This memo tracks a search: for NaLiS2 (P3m1), what biaxial strain in the (0001) plane brings the effective electron mass to 0.448 mₑ within 0.005 mₑ? Each run uses PBEsol in Quantum ESPRESSO. For this study, runs are limited to -1.5, -0.75, 0, +0.75 and +1.5 %, with nothing in between.

First up is 0 %, giving 0.491 mₑ. Since the result is too high and a single run gives no direction, we add a run at +1.5 %, which gives 0.542 mₑ.

A straight line through the last two runs reaches the target at about -1.26 %. The nearest available setting is -1.5 %, which gives 0.451 mₑ. That result is within the tolerance, which wraps up the search after three runs.

The table below lists every run from this memo in the order it was carried out.

| strain (%) | electron mass (mₑ) |
|---|---|
| 0 | 0.491 |
| 1.5 | 0.542 |
| -1.5 | 0.451 |